To find the pressure for which the change in volume per atom of Al2GaBN4 (P-6m2) equals -5.31 % within 0.30 %, we run a series of PBE+D3(BJ) calculations in Quantum ESPRESSO 7.5. The choice is restricted to the settings 1, 2, 3 and 4 GPa, since runs are possible at these values only.

A first calculation at 1 GPa yields -2.93 %. With the first run already at an end of the range and its value too high, there was just one direction left to go. Moving that way to 2 GPa gave -5.36 %. Since this lies within the tolerance, no further runs are needed. Interpolated between the runs, the exact target of -5.31 % falls at approximately 1.98 GPa.